The target is an entropy at 298 K of 13 J/(K·mol of atoms), with a tolerance of 1 J/(K·mol of atoms). There are 13 crystals of space group P3m1 that contain nitrogen to choose from. Each entropy at 298 K comes from a PBEsol calculation in VASP 6.6.1.

The following values of the volume per atom were calculated earlier. There is one per candidate.

| candidate | volume per atom (Å³) |
|---|---|
| Al2InN3 | 12.07 |
| Ga2PN | 15.52 |
| ScAl2N3 | 11.67 |
| Al2PN | 14.94 |
| In2PN | 20.13 |
| B2PN | 8.69 |
| AlIn2N3 | 13.77 |
| In3P2N | 21.90 |
| GaInN2 | 13.40 |
| Ga3P2N | 17.09 |
| AlBPN | 11.43 |
| InB2N3 | 8.69 |
| YScInN3 | 12.66 |

Among crystals of space group P3m1 that contain nitrogen, a larger volume per atom usually goes with a higher entropy at 298 K. The search uses this to pick the next candidate. The first candidate is B2PN. Its entropy at 298 K comes out as 8 J/(K·mol of atoms). This is too low. So a crystal with a larger volume per atom is next: AlBPN, with 11.43 Å³. It gives 11 J/(K·mol of atoms). From a straight line through the last two results, the volume per atom should be about 13.26 Å³. GaInN2, with 13.40 Å³, is the nearest one left. It gives 20 J/(K·mol of atoms). A linear estimate from the last two results points to a volume per atom near 11.87 Å³. The closest remaining candidate is ScAl2N3 (11.67 Å³). Its result is 13 J/(K·mol of atoms). This crystal reaches 13 J/(K·mol of atoms) within the tolerance. The search stops here.